Finding the biaxial strain in the (001) plane that gives KLaRu2O6 (Amm2) a target minimum optical phonon frequency

We search for the biaxial strain in the (001) plane that sets the minimum optical phonon frequency of KLaRu2O6 (Amm2) to 106.12 cm⁻¹ within 0.60 cm⁻¹. Each run uses PBEsol in the unnamed plane-wave code. Calculations are available only at 0, +1.2, +2.4 and +3.6 %.

We start at 0 %. This gives 109.44 cm⁻¹. A value that is too high results from the first, extreme setting. Only the settings on one side stay in play. +2.4 % follows and gives 102.29 cm⁻¹.

We draw a straight line through the last two results. It reaches the target at about +1.1 %. At +1.2 %, the nearest option, we obtain 106.51 cm⁻¹. This is within the tolerance, so no further run is needed.

The runs described above are collected below in the order performed.

| strain (%) | min. optical phonon at Γ (cm⁻¹) |
|---|---|
| 0 | 109.44 |
| 2.4 | 102.29 |
| 1.2 | 106.51 |